We want to find the uniaxial strain along z at which K2Te (antifluorite) has a band gap of 2.13 eV, give or take 0.01 eV. To get there, we run PBEsol in the unnamed plane-wave code. Keep in mind that the choices are -3, -2.5, -1.5, -1, -0.5, 0, +0.5, +1, +2.5 and +3 %. We can't do a run at any other setting.

The first run, at 0 %, gives 2.16 eV. The value is above the target, but one run doesn't tell us which way to move. At -3 % we get 2.21 eV. From a straight line through the last two runs, the target should be around +1.80 %. We run at +2.5 %, the nearest available setting, and get 2.08 eV. If you draw a straight line through the last two points, it reaches the target near +0.38 %. So we go to +0.5 %, the closest available, and get 2.15 eV. A linear estimate based on the last two runs says about +1.07 %. The nearest setting we have is +1 %, giving 2.13 eV. That's within the tolerance of the target, so we can stop here.